This search asks which of 14 crystals that contain palladium reaches a density of 8.58 g/cm³, within 0.30 g/cm³. We use PET-OMAD-S in UPET 0.3.1 and calculate one candidate at a time.

The mean atomic mass is already known for every candidate and is listed in the table below.

| candidate | structure | mean atomic mass (u) |
|---|---|---|
| Y4Pd4SiBi | P4/m | 101.84 |
| ZrTi2PdSi4 | Pm | 50.71 |
| PdRh | Pmmm | 104.66 |
| TaPd5 | C2/m | 118.84 |
| PdO | P4_2/mmc | 61.21 |
| In2PdPt | C2/m | 132.78 |
| Pd4Te3Se4S | P1 | 96.37 |
| CuAgPdBi | P3m1 | 121.70 |
| AuPdPb4 | I422 | 188.70 |
| HfPdSi | half-Heusler | 104.33 |
| Sr2PdO3 | Immm | 54.94 |
| YAlPd | P-62m | 74.10 |
| LaPd2As2 | I4/mmm | 100.32 |
| In3Ni2Pd | Cmmm | 94.71 |

Our choice was guided by earlier results for crystals that contain palladium, which show that those with a higher mean atomic mass mostly also have a higher density.

The calculation for In2PdPt, the first candidate, gives 12.41 g/cm³.

This is too high, so we next take a crystal with a lower mean atomic mass: YAlPd, whose mean atomic mass is 74.10 u. It gives 6.35 g/cm³.

A straight line through the last two results puts the target at a mean atomic mass of about 95.69 u. Of the candidates left, Pd4Te3Se4S comes nearest, with 96.37 u, and it gives 7.69 g/cm³.

The last two results define a straight line, which meets the target at a mean atomic mass of about 111.16 u. Of the remaining candidates, PdRh with 104.66 u is nearest to this, and it gives 12.41 g/cm³.

A linear estimate from the last two results points to a mean atomic mass of roughly 97.93 u. Among the crystals not yet calculated, LaPd2As2 is nearest at 100.32 u, and we obtain 8.73 g/cm³.

This crystal fulfils the target of 8.58 g/cm³. It is the one we were looking for, found after five runs.